A crystal with the wanted minimum direct gap among crystals that contain lutetium

Target: a minimum direct gap of 2.09 eV, within 0.10 eV, for one of 13 crystals that contain lutetium. Calculations are done one at a time with LDA in GPAW 26.7.0. Structures used here were first relaxed at the r2SCAN level.

Known mean atomic masses of the candidates:

\begin{tabular}{lrr}
\hline
candidate & structure & mean atomic mass (u) \\
\hline
LuScO3 & R3m & 53.58 \\
LaLuAl2O6 & P4/mmm & 46.38 \\
Lu2S3 & R-3c & 89.22 \\
LuYSi2O7 & C2/m & 39.28 \\
Lu2YSc3O9 & P3m1 & 47.85 \\
Lu2Se3 & R-3c & 117.37 \\
Lu2TaNbO8 & P2 & 62.65 \\
Lu2Te3 & R-3c & 146.55 \\
LuYSi2O7 & C2 & 39.28 \\
Lu2O3 & R-3c & 79.59 \\
LaLuAl2O6 & P-3m1 & 46.38 \\
Lu3NbO7 & Cmmm & 66.35 \\
LuSc2AlO6 & P-6m2 & 38.79 \\
\hline
\end{tabular}

Guide for the choice: in earlier results for crystals that contain lutetium, a higher mean atomic mass mostly comes with a smaller minimum direct gap.

Run 1 is LuYSi2O7 (C2). Result: 4.60 eV.

Since the value is too high, a crystal with a higher mean atomic mass is chosen next. This is Lu2Se3, with 117.37 u, and it gives 2.10 eV.

That matches. Search done after two runs.